Which pressure gives Ba2HfTiO6 (P4mm) an effective electron mass of 0.62 mₑ? The tolerance is 0.01 mₑ. Runs with LDA in Quantum ESPRESSO 7.5 settle this. Before these calculations, all structures were relaxed with r2SCAN. The permitted settings are 0, 5, 10 and 20 GPa. Runs at other settings are not possible.

The search starts at 0 GPa. The value there is 0.65 mₑ. The first setting tried was the outermost one available. The value it produced was too high. Only one direction is left open. The next run uses 10 GPa and returns 0.60 mₑ.

A straight line through the two latest points reaches the target at roughly 6.0 GPa. The setting 5 GPa comes closest. The run there gives 0.62 mₑ. The result matches the target of 0.62 mₑ within the tolerance. The search stops after three runs.